The question now is at which share of P replaced by As the volume per atom of ZrP2S6 (P4_2/m) reaches 26.27 Å³, to within 0.20 Å³. I answer it with r2SCAN calculations in the unnamed plane-wave code. For this question I work with the settings 0, 25, 50, 75 and 100 % only, because those are the ones at which a run can be done.

My first calculation is at 75 %. It gives 26.97 Å³.

Too high, then. I do not yet know which way to move, so I try 50 %, which gives 26.17 Å³. This is close enough. The answer is 50 %, where the value is 26.17 Å³.